**Finding the share of In replaced by Al that gives In4As3P (Pmm2) a chosen lattice parameter b**

At which share of In replaced by Al does the lattice parameter b of In4As3P (Pmm2) equal 8.1520 Å, within 0.0300 Å? Calculations with PET-OMAD-S in UPET 0.3.1 settle it. Settings are fixed in advance. They are 0, 25, 50, 75 and 100 %, and runs are possible at these only.

A first calculation at 0 % gives 8.5440 Å. The first run used the setting at one end of the range. Its value was too high. Only settings on one side remain. The next run uses 50 %. It gives 8.2410 Å. The last two runs suggest, on a straight line, a setting of about 65 %. The nearest available one is 75 %. At 75 %, the value is 8.0793 Å. Settings 50 % and 75 % are adjacent. One result lies above 8.1520 Å and the other below. Neither falls within the tolerance. The search stops here. The nearest result is 8.0793 Å, from 75 %. A straight-line estimate for the target is about 64 %.